We want to find, among 12 crystals that contain tantalum, one whose density of states near the Fermi level is 0.76 states/eV per atom to within 0.02 states/eV per atom. Each candidate is calculated in turn with r2SCAN in the unnamed code. We already have the mean atomic mass for all candidates, and it is listed here.

\begin{tabular}{lr}
\hline
candidate & mean atomic mass (u) \\
\hline
HfTaWC3 (Imm2) & 96.55 \\
Ta6Nb (R-3) & 168.37 \\
TaPd2 (I4/mmm) & 131.26 \\
TaAlCN (P3m1) & 58.49 \\
TaAu (P4/nmm) & 188.96 \\
Ta3Ag (P2/m) & 162.68 \\
TaW5Mo2 (I4/mmm) & 161.51 \\
TaRhW2 (P4/mmm) & 162.88 \\
TiTa3C2 (P3m1) & 102.46 \\
TiTaAl2 (I4/mmm) & 70.70 \\
HfTi2TaSi4 (Pmmm) & 70.94 \\
HfTaAl4 (F-43m) & 77.89 \\
\hline
\end{tabular}

For crystals that contain tantalum, earlier results suggest that the mean atomic mass and the density of states near the Fermi level mostly rise together, so those with a higher mean atomic mass tend to have a higher density of states near the Fermi level. This guides the choice. The search begins with TaPd2, at 0.43 states/eV per atom. Below target. The next choice is TaAu, with a higher mean atomic mass of 188.96 u. Its result is 0.99 states/eV per atom. Drawing a straight line through the two latest results suggests a mean atomic mass of roughly 165.26 u. The closest remaining crystal is TaRhW2, at 162.88 u, which yields 0.88 states/eV per atom. Because the result is too high, we choose TaW5Mo2 next, whose mean atomic mass of 161.51 u is lower. Its value is 0.43 states/eV per atom. Because the result is too low, we choose Ta3Ag next, whose mean atomic mass of 162.68 u is higher. Its value is 0.86 states/eV per atom. The search ends here without a match. Going by the results so far and the rule that guided the search, the crystal we are after should have a mean atomic mass between 161.51 u and 162.68 u, but none of the candidates we have not yet tried falls in that range. The closest result came from Ta3Ag, at 0.86 states/eV per atom.